## Which of the crystals that contain tellurium has the required effective hole mass

We searched 8 crystals that contain tellurium for an effective hole mass of 0.09 mₑ (tolerance 0.01 mₑ), calculating one candidate after another with revPBE+D3(BJ) in CP2K.

From earlier calculations, the candidates have the following band gaps:

```
candidate     structure  band gap (eV)
Cd5TeSe4          I-4m2          0.584
Bi2Te2S             R3m          0.521
ZnCdTe2             R3m          0.838
AgBiTeSe            R3m          0.594
CdPbTeSe           P3m1          0.632
MgZnCd2Te4          I-4          1.343
ZnTe        zinc blende          1.407
Mg5TeSe4          I-4m2          2.017
```

Earlier results for crystals that contain tellurium suggest that the effective hole mass is mostly larger where the band gap is larger, and the search uses this as a guide.

1. Starting with ZnCdTe2, we obtain 0.18 mₑ.
2. That is too high, so next is a crystal with a smaller band gap: Cd5TeSe4, at 0.584 eV. It gives 0.17 mₑ.
3. Above the target, hence a smaller band gap: Bi2Te2S, with 0.521 eV, gives 0.09 mₑ.

This is the crystal sought, so the search ends here.